At which biaxial strain in the (0001) plane does the mean nearest-neighbour distance of CaMg2Bi2 (P-3m1) reach 2.995 Å, within 0.001 Å? Calculations with PET-OMAD-S in UPET 0.3.1 answer this. We can compute results at -0.5, 0, +0.5 and +1 %, and at no other setting.

First, a run at 0 %. It gives 2.985 Å. The current result is too low. Because stretching a crystal usually moves its atoms apart, the search turned to +0.5 %, which gave 2.995 Å. This is within the tolerance, and the search ends.